Screening of crystals that contain lutetium by elastic constant C11

Of 15 crystals that contain lutetium, the one whose elastic constant C11 equals 96.11 GPa to within 9.00 GPa is to be identified. Calculations are done singly, with PBEsol using the unnamed code. Earlier calculations provide the mean nearest-neighbour distance for every candidate, as given in the following table.

```
candidate	mean nearest-neighbour distance (Å)
Lu2CdSiO6 (R-3)	1.923
Lu3InN4 (I4/mmm)	2.330
LuAg (CsCl type)	3.035
LuIn3 (Cu3Au type)	3.198
Lu2O3 (P-4m2)	2.206
Lu4Zn2CuIr (R-3m)	2.898
Lu2GaInO6 (P-6m2)	2.049
Lu4ScAl2GaO12 (R3)	1.999
Lu2Zr2O7 (Fd-3m)	2.116
Lu3AlO6 (R-3)	2.007
LuGaO3 (P6_3cm)	1.980
LuMg3 (Cu3Au type)	3.228
LuYV2O8 (I-4)	1.822
Lu2BiN (P4/nmm)	2.422
LuRu3Si2 (P6/mmm)	2.521
```

Among crystals that contain lutetium, a larger mean nearest-neighbour distance has in earlier results mostly gone with a lower elastic constant C11, and the selection is made accordingly.

The search began with Lu4Zn2CuIr. Its elastic constant C11 came out as 162.42 GPa. The result exceeds the target. The next candidate is therefore LuMg3, whose mean nearest-neighbour distance is larger at 3.228 Å. Its result was 45.99 GPa. Drawing a straight line through the previous two results pointed to a mean nearest-neighbour distance of about 3.086 Å. Among those left, LuAg (3.035 Å) was closest. Its result was 119.08 GPa. A linear estimate from the last two results placed the target at a mean nearest-neighbour distance of about 3.096 Å. The nearest candidate left was LuIn3 (3.198 Å), which gave 97.79 GPa. The result matches the target of 96.11 GPa, so this is the crystal that was looked for. The search took four runs.